Looking for a target shear modulus among crystals of space group F222

Goal: among 10 crystals of space group F222, find one whose shear modulus is 84 GPa, allowing 4 GPa either way. We run PET-OMAD-S in UPET 0.3.1 for one candidate at a time. Earlier calculations give the formation energy for each candidate:

| candidate | formation energy (eV/atom) |
|---|---|
| CdHgP4 | -0.04 |
| Sc2Ta2GaAs | -0.57 |
| HfNbSi4 | -0.63 |
| TiNbSi4 | -0.67 |
| ScTaCd2As2 | -0.14 |
| ScNbSn4 | -0.34 |
| ZrTaSi4 | -0.61 |
| CdHgAs4 | 0.01 |
| TiVSi4 | -0.61 |
| ZrTiSi2Ge2 | -0.58 |

Earlier results for crystals of space group F222 show that those with a higher formation energy mostly have a lower shear modulus. We use that to pick the next candidate.

1. First up is HfNbSi4, with a shear modulus of 106 GPa.
2. Too high, so the next candidate should have a higher formation energy. We take Sc2Ta2GaAs (-0.57 eV/atom) and get 81 GPa.

So this crystal matches within the tolerance, and the search stops here.